The question for ScVGaAs (Pmn2_1) is which pressure puts its lattice parameter b at 6.5979 Å, allowing 0.0100 Å either way. We find out with PET-MAD-S 1.6 calculations in UPET 0.3.1. The settings available for the runs were 0, 4, 8, 12 and 16 GPa, and no others.

At 0 GPa, the first calculation gives 6.8553 Å. The value so far is too high. Since pressure usually shortens the lattice parameters, the next setting should lie on the side that corrects this, so we try 8 GPa, which gives 6.6971 Å. A linear estimate from the last two runs puts the target near 13.0 GPa, so we run at 12 GPa, the closest setting available, and get 6.6311 Å. That moved in the right direction, though not far enough. The next run is further on, at 16 GPa, with 6.5715 Å. The search ends without a match. The target of 6.5979 Å falls between the results for the neighbouring settings 12 GPa and 16 GPa, but both miss it by more than the tolerance. Of the two, 16 GPa comes closest with 6.5715 Å, and a straight line between them meets the target at about 14.2 GPa.